### Search for the thickness of a film with (001) faces that gives Zr2Cu (I4/mmm) a target mean nearest-neighbour distance

At which thickness of a film with (001) faces does Zr2Cu (I4/mmm) have a mean nearest-neighbour distance of 2.7415 Å? A deviation of up to 0.0030 Å is accepted. The search uses PBEsol calculations run in the unnamed code. Only the settings 5.5, 11, 16.6 and 22.1 Å are available for runs.

The first run is made at 16.6 Å. It gives 2.8001 Å. This is above the target. A second point is needed to see the trend. It is taken at 22.1 Å and gives 2.8048 Å.

The direction was wrong. A run at 11 Å follows on the other side and gives 2.7852 Å. The target is still ahead in the same direction. The run at 5.5 Å gives 2.7408 Å. The target of 2.7415 Å is met within the tolerance. The search stops here.